Which biaxial strain in the (0001) plane brings the Fermi velocity of NiSe (NiAs type) to 4.12 ×10⁵ m/s, within 0.01 ×10⁵ m/s? Calculations with PBE+rVV10L, done in VASP, settle this. These calculations start from structures relaxed with another method, PBEsol. The choice of setting is limited to -2, -1, 0, +1 and +2 %.

First run at 0 %. Result: 4.17 ×10⁵ m/s.

The value is too high. One run does not show the direction. A second run at -2 % gives 4.21 ×10⁵ m/s.

From the last two runs, a straight line puts the target at about +2.5 %. At +2 %, the closest setting, the run gives 4.09 ×10⁵ m/s.

Drawing a straight line through the last two results points to about +1.0 %. The next run is at +1 %, the nearest possible. It gives 4.12 ×10⁵ m/s.

This is close enough. The search stops.

The runs are collected in the table below. The order is that of execution.

| strain (%) | mean Fermi velocity (×10⁵ m/s) |
|---|---|
| 0 | 4.17 |
| -2 | 4.21 |
| 2 | 4.09 |
| 1 | 4.12 |